Target: a lattice parameter b of 3.6647 Å for TiAl3CuPt (Amm2), within 0.0020 Å. Variable: pressure. Method: PBEsol in SIESTA 5.4.2. The set of possible settings is fixed. It consists of 0, 1.5, 3 and 6 GPa.

Start at 1.5 GPa. Result: 3.6984 Å.

Because pressure usually shortens the lattice parameters and the current value is too high, the next setting to try is 3 GPa. This yields 3.6866 Å.

A straight line through the last two runs reaches the target at about 5.8 GPa. The nearest available setting is 6 GPa. It gives 3.6651 Å.

This lies within the tolerance. The search ends.